The aim was to find the biaxial strain in the (001) plane for which the minimum optical phonon frequency of Mg3Sb2P4 (P-43m) equals 62.8 cm⁻¹ within 2.0 cm⁻¹. All runs used r2SCAN in VASP. Calculations are available only at the following settings: 0, +1.2, +2.4 and +3.6 %.

At 0 %, the calculation gives 84.3 cm⁻¹. Since the initial calculation was performed at the extreme setting and already exceeded the target, the search could continue in one direction only. The setting +1.2 % was examined next and yielded 75.0 cm⁻¹. From a linear estimate based on the last two runs, the target should be reached near +2.8 %. The run at +2.4 %, the nearest available setting, gives 63.8 cm⁻¹. The result is within the tolerance, so no further runs were required.

The following table gathers the runs described above, arranged in the order in which they were made.

```
strain (%)  min. optical phonon at Γ (cm⁻¹)
0                                      84.3
1.2                                    75.0
2.4                                    63.8
```